## Tuning the lattice parameter c of BaHfTi2O6 (P4/mmm) through the pressure

We searched for the pressure that gave BaHfTi2O6 (P4/mmm) a lattice parameter c of 7.60 Å, within 0.01 Å. The calculations used PBEsol in VASP. The available settings were 0, 4, 8 and 16 GPa. No others could be used.

We started at 0 GPa. The result was 7.65 Å. We had a value that was too high. The physics was clear: pressure usually shortens the lattice parameters. So 8 GPa came next. Its result was 7.56 Å. A linear estimate put the target at about 4.4 GPa. The next run used 4 GPa, the nearest setting. Result: 7.60 Å. The result was close enough to the target of 7.60 Å. The search ended after three runs.